## Finding the biaxial strain in the (0001) plane that gives MoTe2 (P6_3/mmc) the wanted strain normal to the plane

The aim is to find the biaxial strain in the (0001) plane at which MoTe2 (P6_3/mmc) has a strain normal to the plane of 0.4 %, to within 0.1 %. Each run uses rev-vdW-DF2 in Quantum ESPRESSO 7.5. Results can be obtained at -1.5, -0.75, +0.75 and +1.5 %, but not at intermediate settings.

Starting at -1.5 %, the calculation returns 0.8 %.
It is established that a crystal that is stretched in a plane usually gets thinner across it. With the value so far too high, the search continues at +0.75 %. The result is -0.3 %.
By a linear estimate from the two most recent runs, the target lies at about -0.68 %. At -0.75 %, the nearest available setting, the result is 0.4 %.
This is within the tolerance, and the search ends.